This part looks for the pressure that gives Sn2SeS3 (P3m1) a mean nearest-neighbour distance of 2.625 Å, within 0.002 Å. All runs use optB88-vdW in CP2K 2026.2. The settings we can compute are limited to 0, 1, 2 and 4 GPa.

To begin with, we calculate at 0 GPa and get 2.656 Å. With the value too high at this point, the physics helps: pressure usually brings the atoms closer together. Following that, the next setting is 2 GPa, which gave 2.640 Å.

From a straight line through the two latest points, the target should lie near 3.9 GPa. At 4 GPa, the nearest available setting, we get 2.626 Å. That is inside the tolerance for a target of 2.625 Å, so we stop after three runs.

Below is the full list of runs described so far, in the order in which they were made.

| pressure (GPa) | mean nearest-neighbour distance (Å) |
|---|---|
| 0 | 2.656 |
| 2 | 2.640 |
| 4 | 2.626 |